We looked for a crystal among 12 crystals of space group C2/m whose formation energy is -1.0303 eV/atom, with a tolerance of 0.0500 eV/atom. Each candidate was calculated in turn with PBEsol in VASP 6.6.1. Earlier calculations give us the mean nearest-neighbour distance of each candidate, listed in the following table.

```
candidate     mean nearest-neighbour distance (Å)
In2Ni3Sn2                                   2.579
SnPb2O6                                     2.099
ZrMo5N6                                     2.150
In2Ag2Au3Sn3                                2.785
MnSbS2Br                                    2.522
TiFe2BiO6                                   1.846
CsSrFe4As4                                  2.494
CoGe                                        2.366
SnPb5Se6                                    3.010
SrZrFe4Ge4                                  2.445
Ti4NbN5                                     2.092
AlCo2AgO4                                   1.919
```

Our choice was guided by earlier results for crystals of space group C2/m, where those with a larger mean nearest-neighbour distance mostly also have a higher formation energy.

1. For CoGe, our first candidate, we get a formation energy of -0.2978 eV/atom.
2. The value is above the target, so we picked AlCo2AgO4, which has a smaller mean nearest-neighbour distance (1.919 Å). Its result is -1.0503 eV/atom.

Since this is within the tolerance of the target, we can stop here.